At which thickness of a film with (110) faces does the mean nearest-neighbour distance of Na2S (antifluorite) reach 2.730 Å, within 0.002 Å? Runs with LDA in GPAW 26.7.0 answer this. Only the settings 6.8, 11.3, 15.8 and 20.3 Å are available for calculation, and no values in between can be run.

A first run at 20.3 Å yields 2.737 Å. The opening run, at the extreme setting, gave a value above the target. That leaves settings on a single side, and 11.3 Å came next, with a result of 2.719 Å.

Since the target falls between the results at 11.3 Å and 20.3 Å, the next run is at 15.8 Å, between them. It gives 2.730 Å. Since the result is within the tolerance, the search ends.